Tuning the lattice parameter a of K2Te (antifluorite) by pressure

We seek the pressure for which the lattice parameter a of K2Te (antifluorite) equals 7.69 Å within 0.02 Å. The calculations are done with r2SCAN using VASP. Runs were possible only at the settings 0, 1, 2 and 4 GPa.

Run one is at 0 GPa, with a result of 8.19 Å. The value obtained so far is too high. Since pressure usually shortens the lattice parameters, the search moves to 2 GPa. This run gives 7.89 Å. Fitting a straight line to the last two runs points to about 3.3 GPa. We take 4 GPa as the nearest option. The result is 7.70 Å. The result is within the tolerance. No further runs are needed.

The following table repeats each run from the text above in sequence.

| pressure (GPa) | a (Å) |
|---|---|
| 0 | 8.19 |
| 2 | 7.89 |
| 4 | 7.70 |